The search covers 10 indium-doped crystals. Target: a change in volume per atom of -0.940 %, within 0.100 %. Each candidate is calculated in turn, with r2SCAN+rVV10 in the unnamed code. Earlier calculations supply the distance to the site's neighbours for each candidate. The table below gives them.

```
candidate    crystal structure                      defect  mean distance to neighbours (Å)
LaNi2SiSn                 I4mm  In-doped, cell of 25 atoms                            2.717
GeSb2Te4                   R3m  In-doped, cell of 28 atoms                            3.036
Zn2AlCuTe4               I-42m  In-doped, cell of 40 atoms                            2.786
SrCuO2                  P4/mmm  In-doped, cell of 32 atoms                            2.067
ZnHgSn2Sb4                 I-4  In-doped, cell of 32 atoms                            2.813
Ga2S3                     P6_1  In-doped, cell of 30 atoms                            2.465
LiTaO3                     R3c  In-doped, cell of 40 atoms                            2.116
CaNiGe                  P4/nmm  In-doped, cell of 24 atoms                            2.635
SnSb2Te2Se2                R3m  In-doped, cell of 28 atoms                            2.750
Ca2NiN2                 I4/mmm  In-doped, cell of 30 atoms                            1.989
```

Among indium-doped crystals, a larger distance to the site's neighbours mostly goes with a smaller change in volume per atom. Earlier results show this. The choice of candidate follows it. In-doped LaNi2SiSn is calculated first. It gives 2.566 %. The result is too high. Next is In-doped GeSb2Te4, with a larger distance to the site's neighbours (3.036 Å). It gives -0.886 %. This is the crystal sought. The search ends.